### Searching crystals that contain bismuth for a chosen mean nearest-neighbour distance

Here we look for a crystal with a mean nearest-neighbour distance of 2.4970 Å, within 0.0400 Å, among 12 crystals that contain bismuth. One candidate at a time is calculated with PET-MAD-S 1.6 using UPET.

Before starting, here is the mean atomic mass of each candidate, which is already known.

| candidate | structure | mean atomic mass (u) |
|---|---|---|
| MnBiO4 | Cmcm | 55 |
| CuSnBi2 | Pm | 150 |
| Li2Bi2Se3S | Imm2 | 88 |
| PdBi | Cmc2_1 | 158 |
| Ti3Bi4O12 | I4/mmm | 62 |
| Al3Ga3BiSb3As2 | Cm | 85 |
| Cu2GeBiP | P4mm | 88 |
| BiVO4 | I4_1/amd | 54 |
| Ga4Bi2SbP | I-42m | 106 |
| BiCl2F | P4/mmm | 75 |
| Sr2Pb2Bi3Cl3 | Cm | 132 |
| Al2In2Bi3P | Pmm2 | 118 |

Since earlier results for crystals that contain bismuth show that a higher mean atomic mass mostly comes with a larger mean nearest-neighbour distance, the mean atomic mass gives us a hint about where to look. As a first try, Al3Ga3BiSb3As2 gives 2.5538 Å. That is too high, so next is a crystal with a lower mean atomic mass: BiCl2F, at 75 u. It gives 2.4792 Å. This time BiCl2F gives 2.4792 Å, which is within the tolerance. We can stop after two runs.